This entry records a search among 11 crystals that contain boron for one with a band gap of 0.811 eV, within 0.200 eV. Candidates are calculated one after another with MS2, using GPAW 26.7.0. Structural relaxation was carried out separately, with PBEsol, before these values were calculated. The table below gives the known mean atomic mass of every candidate.

```
candidate  structure  mean atomic mass (u)
FeB             Pnma                 33.33
GaB2P3          Imm2                 30.71
AlB3N4         P-43m                 14.43
In2BP3          P3m1                 55.56
Hf3TiB8       P6/mmm                 55.82
GaBP2            R3m                 35.62
Al2BP3          P3m1                 26.28
CaGeBP        P4/nmm                 38.62
B3BiO6            C2                 33.74
AlB2BiO6          C2                 35.36
GaBSbN          P3m1                 54.08
```

Among crystals that contain boron, a higher mean atomic mass has mostly gone with a smaller band gap in earlier results. The search uses this to pick the next candidate.

1. Starting with AlB3N4, the result is 4.049 eV.
2. The value is above the target. The next candidate has a higher mean atomic mass: CaGeBP, at 38.62 u, which gives 0.000 eV.
3. The last two results, joined by a straight line, reach the target at a mean atomic mass of approximately 33.77 u. The next candidate is therefore B3BiO6 (33.74 u), giving 4.028 eV.
4. On a linear estimate, the target corresponds to a mean atomic mass near 37.64 u. Among the remaining crystals GaBP2 is closest, at 35.62 u, and its result is 0.763 eV.

This is the crystal being sought, so the search ends here.